Which strain along [0001] under uniaxial stress gives the wanted volume per atom for CuSn (NiAs type)

This search looks for the strain along [0001] under uniaxial stress that gives CuSn (NiAs type) a volume per atom of 19.45 Å³. The tolerance is 0.01 Å³. Each run uses PBE in VASP 6.6.1. Only 0, +0.75, +1.5 and +2.25 % can be used. Other settings are not available for runs.

The first run is at 0 %. It gives 19.38 Å³. The value so far is too low. It is known that stretching a crystal usually gives it more volume. The next setting is therefore +1.5 %. It gives 19.53 Å³.

A straight line through the last two runs reaches the target at about +0.70 %. The nearest available setting is +0.75 %. It gives 19.45 Å³. The target is met. The search ends here, after three runs.